Question: at which biaxial strain in the (0001) plane does the strain normal to the plane of WMoSe2S2 (P3m1) reach 0.606 %, within 0.070 %? Calculations with GFN1-xTB in tblite answer it. Runs are possible only at -2.4, -1.2, +1.2 and +2.4 %.

The first try uses +1.2 % and yields -0.357 %. The current result is too low. It is known that a crystal that is stretched in a plane usually gets thinner across it. This points to -1.2 %, which gives 0.368 %. The linear estimate from the last two runs is about -2.0 %. We run at -2.4 %, the closest available setting, and get 0.641 %. That is within the tolerance. The search ends after three runs.